We search among 11 indium-doped crystals that contain germanium for one whose change in volume per atom equals 1.165 % to within 0.100 %. Each candidate is calculated in turn, using PBEsol in VASP.

The distance to the site's neighbours of every candidate is already known from earlier calculations, as the following table shows.

```
candidate,crystal structure,defect,mean distance to neighbours (Å)
Si15Ge,Amm2,"In-doped, cell of 32 atoms",2.526
Nb3Ge,Pm-3n,"In-doped, cell of 32 atoms",2.935
SiGe3O8,C2,"In-doped, cell of 24 atoms",2.028
Hf8Al3Ge,P422,"In-doped, cell of 24 atoms",2.862
Zn2GeSnO6,R3,"In-doped, cell of 40 atoms",2.082
GeSnS4,I-4,"In-doped, cell of 30 atoms",2.463
WMoSi3Ge,P4mm,"In-doped, cell of 24 atoms",2.731
Si4Ge3Sn,P3m1,"In-doped, cell of 32 atoms",2.523
CoGe,P2_13,"In-doped, cell of 32 atoms",2.702
SiGe5N8,I-4,"In-doped, cell of 28 atoms",2.078
Si4GeC3,Amm2,"In-doped, cell of 32 atoms",2.267
```

Earlier results for indium-doped crystals that contain germanium show that those with a larger distance to the site's neighbours mostly have a smaller change in volume per atom. This trend guides the choice of which candidate to try next.

Our first calculation is for In-doped Si15Ge, and it returns a change in volume per atom of 1.724 %. Because the last value is too high, the next candidate should have a larger distance to the site's neighbours. In-doped CoGe, at 2.702 Å, is chosen and yields 1.753 %. The calculation for In-doped CoGe goes against the rule of thumb, since the result moved away from the target. Other factors besides the distance to the site's neighbours matter, but we continue the search. Since the value lies above the target, we turn to a crystal with a larger distance to the site's neighbours, namely In-doped Hf8Al3Ge with 2.862 Å, and obtain 1.336 %. Drawing a straight line through the two latest results, we expect the target near a distance to the site's neighbours of 2.928 Å. The closest remaining candidate is In-doped Nb3Ge (2.935 Å), which yields 1.229 %. This is within the tolerance around the target of 1.165 %, so the crystal sought has been found.